At which biaxial strain in the (001) plane does Mg2GeO4 (spinel) have a minimum direct gap of 3.16 eV, within 0.01 eV? To be answered by PBEsol calculations in VASP 6.6.1. Runs are available only at 0, +0.75, +1.5 and +2.25 %.

Initial setting 0 %, result 3.23 eV. Result of the first run is above the target. That run already sat at the limit of the range, so the search can only move one way. +1.5 % gives 3.09 eV. Estimate by straight line: +0.75 %. Next run at +0.75 %: 3.16 eV. This is within the tolerance around the target of 3.16 eV, so the search ends here after three runs.